Here the candidates are 12 point defects in crystals that contain oxygen, and the target is a defect formation energy of 12.52 eV within 0.50 eV. We compute it with MACE-MPA-0 in MACE for one crystal at a time. The outward shift of the neighbours of every candidate is already known from previous calculations. The values are collected here:

```
candidate  crystal structure                                               defect  mean outward shift of neighbours (Å)
MgZnO2                  P3m1                  Mg-on-Zn antisite, cell of 36 atoms                                -0.020
Ba2ZrNbO6             P4/mmm  O vacancy (next to 1 Nb and 1 Zr), cell of 29 atoms                                -0.028
Sr2LaRuO6                R-3                  La-on-Sr antisite, cell of 30 atoms                                -0.114
K2NbSbO6                Pmm2                         Sb vacancy, cell of 39 atoms                                 0.113
Mg4SiGeO8               P3m1    Si-on-Mg antisite (site 2 of 2), cell of 28 atoms                                 0.021
Cd2Sn3O8                C2/m    Cd-on-Sn antisite (site 2 of 2), cell of 26 atoms                                 0.142
ZrTiPb2O6               Imm2                  Ti-on-Zr antisite, cell of 40 atoms                                -0.095
BaTiO3                  P4mm                  Ti-on-Ba antisite, cell of 30 atoms                                -0.045
ScAlIn2O6                 R3           In vacancy (site 2 of 2), cell of 39 atoms                                 0.172
TiSiO4                 F-43m                          O vacancy, cell of 23 atoms                                -0.232
Mg3ZnO4                 R-3m                         Zn vacancy, cell of 31 atoms                                 0.081
YTaO4                   P2/c                          Y vacancy, cell of 23 atoms                                 0.270
```

For point defects in crystals that contain oxygen, earlier results suggest a simple rule: a larger outward shift of the neighbours usually means a higher defect formation energy. We let this rule steer the search. For the Ti-on-Ba antisite in BaTiO3, the first crystal we calculate, the defect formation energy is 2.03 eV. With the value too low, the next choice is the Y vacancy in YTaO4, which has a larger outward shift of the neighbours of 0.270 Å and gives 12.57 eV. The search ends here, since this is the crystal we wanted.